We seek the biaxial strain in the (001) plane for which the band gap of Mn4Te3Se (P4mm) equals 0.198 eV within 0.005 eV. The calculations are done with LDA using GPAW. Structural relaxation was done separately, using rev-vdW-DF2. Calculations could be carried out at -1, -0.5, 0, +0.5 and +1 % and at no other settings.

At 0 %, the calculation yields 0.230 eV. The target is lower than this. A second point at -1 % is taken to find the direction. It returns 0.186 eV. A linear estimate from the last two points puts the target near -0.73 %. We run at -0.5 %, the closest setting available. The result is 0.209 eV. No setting meets the target of 0.198 eV. The neighbouring settings -1 % and -0.5 % give results on either side of it, but neither lies within the tolerance. The closer of the two is -0.5 %, with 0.209 eV. A straight line between the two results reaches the target at about -0.74 %.